# Biaxial strain in the (0001) plane and the maximum atomic spin moment of VMoS4 (P-6m2)

This section asks one question. What biaxial strain in the (0001) plane gives VMoS4 (P-6m2) a maximum atomic spin moment of 0.49 μB, within 0.02 μB? Runs with optB88-vdW in VASP 6.6.1 settle it. The geometries come from an earlier relaxation with PBE+D3(BJ). We can compute results at -3.6, -2.4, -1.2 and 0 %, and at no other setting.

A first run at 0 % gives 0.69 μB. The search started from an extreme setting. That run gave a value that was too high. All remaining settings therefore lie on one side. The next choice was -2.4 %, which gave 0.54 μB. Drawing a straight line through the last two results gives about -3.2 %. The run at -3.6 %, the nearest setting, yields 0.42 μB. The search stops here with no match. The results for -3.6 % and -2.4 % enclose the target of 0.49 μB, but neither is close enough. Of the two, -2.4 % is closer, with 0.54 μB. A linear estimate puts the target at about -2.9 %.